For MgSe (rock salt), the pressure is varied until the band gap equals 1.505 eV within 0.006 eV. Each run uses PBEsol in CP2K. Runs are possible only at the following settings: 0, 1.5, 3, 4.5 and 6 GPa.

The search starts at 3 GPa, which gives 1.568 eV. Too high. A second run at 6 GPa is needed to see which way the value moves. It gives 1.620 eV.

A straight line through the two latest results gives about -0.6 GPa. The nearest setting that can be used is 0 GPa. It gives 1.506 eV. This is within the tolerance of the target, and the search stops after three runs.